The question in this section is which of 8 crystals that contain yttrium has a band gap of 5.16 eV, to within 0.20 eV. The band gap was calculated one candidate at a time with LAK in VASP. All structures had first been relaxed with PBEsol, and these relaxed structures were then used for the calculations. The table below gives the mean atomic mass of every candidate, which was known beforehand.

```json
[
  {"candidate": "Y2AlGaN4 (P3m1)", "mean atomic mass (u)": 41.3},
  {"candidate": "YScInN3 (Cmcm)", "mean atomic mass (u)": 48.5},
  {"candidate": "LuYScAlO6 (R3)", "mean atomic mass (u)": 43.2},
  {"candidate": "Lu3YO6 (R3)", "mean atomic mass (u)": 71.0},
  {"candidate": "Y2SnPbO6 (R-3)", "mean atomic mass (u)": 60.0},
  {"candidate": "LuYN2 (P4/mmm)", "mean atomic mass (u)": 73.0},
  {"candidate": "Y2InPdGe4 (P4/mmm)", "mean atomic mass (u)": 86.2},
  {"candidate": "YPt4B (P6/mmm)", "mean atomic mass (u)": 146.7}
]
```

The choice of candidates was guided by earlier results for crystals that contain yttrium, in which a higher mean atomic mass is mostly accompanied by a smaller band gap.

First, Y2InPdGe4 was calculated, and the result is 0.00 eV. The value is below the target, so the next candidate has a lower mean atomic mass. This is LuYScAlO6 (43.2 u), which gives 5.12 eV. Since this is within the tolerance, the search ended here with the crystal that was being looked for, having needed two runs.